# Selecting among crystals that contain aluminium a crystal with a chosen minimum direct gap

We wish to identify which of 11 crystals that contain aluminium comes within 0.080 eV of a minimum direct gap of 1.190 eV. Each candidate is calculated separately in GPAW with LDA. We already know the mean atomic mass of all candidates. It is listed below.

| candidate | structure | mean atomic mass (u) |
|---|---|---|
| AlIn3Sb4 | I-42m | 107.3 |
| Al4Bi2SbAs | P-42m | 90.3 |
| Al2Cu2Se3S | C2 | 56.3 |
| LuScAlN3 | Imm2 | 48.2 |
| Al4Te2SeS | P3m1 | 59.3 |
| AlP | wurtzite | 29.0 |
| LuScAl2O6 | I-42m | 37.0 |
| ZrAlAu | half-Heusler | 105.1 |
| AlBPN | P-6m2 | 20.7 |
| AlBN2 | P-6m2 | 16.5 |
| ZrAl2Ru | F-43m | 61.6 |

It helps to know a trend seen in earlier results for crystals that contain aluminium: a higher mean atomic mass usually comes with a smaller minimum direct gap. We rely on this trend when picking candidates.

1. For the first run we choose LuScAl2O6, and obtain 2.973 eV.
2. This is too high, so we next choose a crystal with a higher mean atomic mass: Al4Bi2SbAs, whose mean atomic mass is 90.3 u. It gives 0.405 eV.
3. The result falls short of the target. Following the rule of thumb, we move to a lower mean atomic mass and calculate ZrAl2Ru, whose mean atomic mass is 61.6 u. The result is 0.311 eV.
4. The result for ZrAl2Ru has moved away from the target, contrary to the rule of thumb. This shows that the mean atomic mass is not the only factor that matters. We are below the target, so we look for a lower mean atomic mass. The choice falls on Al2Cu2Se3S, with 56.3 u, which gives 1.184 eV.

Its value matches the target of 1.190 eV within the tolerance, so this crystal is the one we sought.